For WMoSe2S2 (P-6m2), the biaxial strain in the (0001) plane is varied until the band gap reaches 0.63 eV within 0.03 eV. Each run is an optB86b-vdW calculation in VASP 6.6.1. Results are available for 0, +1.2, +2.4 and +3.6 %, and nowhere in between.

The search opens with a run at +3.6 %, which gives 0.00 eV. With the first run at an extreme setting and a result below the target, there is no room to go further out. The search continues with +2.4 % and obtains 0.17 eV. By a linear estimate from the last two runs, the target lies at about -0.8 %. Running at 0 %, the nearest available setting, gives 0.62 eV. Since this lies within the tolerance of the target, no further runs are needed.